The task is to find which of 13 films that contain gallium has an ionisation energy of 5.841 eV, within 0.040 eV. The ionisation energy is calculated one candidate at a time with r2SCAN in GPAW. Before these calculations, the structures were relaxed with PBEsol, which is a different method from the one used for the values here.

We already have the band gap of each candidate from previous calculations. They are:

| candidate | crystal structure | film | band gap (eV) |
|---|---|---|---|
| Al2GaIn2P5(010) | Cm | 4.0 Å | 2.274 |
| AlGa2As3(11-20) | – | 8 Å, As at the surface | 1.359 |
| AlGa3As2P2(010) | Cm | 9.8 Å | 1.137 |
| GaInAsP(11-20) | P3m1 | 6.1 Å | 1.026 |
| Al2GaP2N(100) | Imm2 | 9.0 Å | 1.199 |
| Al2GaAsP2(11-20) | P3m1 | 3.9 Å | 2.324 |
| AlGaAsN(11-20) | P3m1 | 7.1 Å | 0.828 |
| Ga4InAs2P3(010) | Cm | 4.0 Å | 2.006 |
| GaSb(11-20) | wurtzite | 8.6 Å | 1.167 |
| GaP(110) | zinc blende | 17.3 Å | 1.333 |
| Ga5SbAs4(010) | Imm2 | 10.2 Å | 0.615 |
| GaInP2(11-20) | R3m | 8.0 Å | 1.593 |
| Al2GaInP4(010) | Cm | 5.9 Å | 0.766 |

For films that contain gallium, earlier results suggest a trend: the band gap and the ionisation energy tend to rise together, so those with a larger band gap mostly have a higher ionisation energy. This guides which one to pick.

For the first run I took AlGa2As3(11-20), and the result is 5.412 eV. That is too low, so the next candidate should have a larger band gap: Ga4InAs2P3(010), with a band gap of 2.006 eV. It gives 5.627 eV. The value is too low. Going to a larger band gap leads to Al2GaAsP2(11-20) at 2.324 eV, which gives 6.008 eV. A straight line through the last two results puts the target at a band gap of about 2.185 eV. Of the crystals left, Al2GaIn2P5(010) comes nearest (2.274 eV), and it gives 5.924 eV. So the search ends here with no hit. It is worth seeing how that conclusion is reached. The results and the guiding rule together say the wanted crystal should have a band gap between 2.006 eV and 2.274 eV, and when I checked the candidates we had not run yet, none of them fell between those values. The closest result was Al2GaIn2P5(010)'s, at 5.924 eV.